# Pressure required for a target lattice parameter a of InBSb2 (P3m1)

Target: a lattice parameter a of 4.048 Å for InBSb2 (P3m1), within 0.006 Å, set by pressure. Runs use PBEsol in SIESTA 5.4.2. Settings other than 0, 1.5, 3 and 4.5 GPa are not available.

At 4.5 GPa, the first result is 3.965 Å.

The value so far is too low. Since pressure usually shortens the lattice parameters, the next setting is 1.5 GPa, which gives 4.047 Å.

The target 4.048 Å is met within the tolerance, which ends the search after two runs.